At what biaxial strain in the (0001) plane does the maximum zone-centre phonon frequency without LO shift of GaSe (P-6m2) come to 296.0 cm⁻¹, within 0.6 cm⁻¹? This is settled by calculations with PET-OMat-S+D3(BJ) in UPET 0.3.1. Calculations are available only at 0, +1, +2 and +3 %.

Starting at 0 %, the result is 299.4 cm⁻¹. The first run, at the extreme end of the available settings, gives a value above the target, so only the settings on one side remain. The next is +2 %, which gives 291.7 cm⁻¹. A straight line through the last two runs reaches the target at about +0.9 %. The nearest available setting, +1 %, gives 295.6 cm⁻¹. With this value inside the tolerance, no further runs are needed.